### Screening crystals of space group I4/mcm for a target elastic constant C11

Among 9 crystals of space group I4/mcm, one with an elastic constant C11 of 100.1 GPa, within 5.0 GPa, is sought. Calculations use MACE-MPA-0 in MACE 0.3.16, one candidate per run. For each candidate, the volume per atom is available from earlier calculations. The values are as follows.

```
candidate  volume per atom (Å³)
Ba4NaBi3O                  36.9
RbInS2                     28.9
NiMo2                      13.9
KInS2                      26.8
Ba3AlO5                    17.7
Ba5Si3                     37.0
CsInS2                     32.1
Th2GaH4                    13.4
Ba2Mg                      50.4
```

The choice is guided by earlier results for crystals of space group I4/mcm: where the volume per atom is larger, the elastic constant C11 is mostly lower.

Th2GaH4 is calculated first and gives 167.0 GPa.

To bring the value down, Ba3AlO5 (volume per atom 17.7 Å³, so larger) is tried: 98.5 GPa.

The target is met within the tolerance, and this crystal ends the search.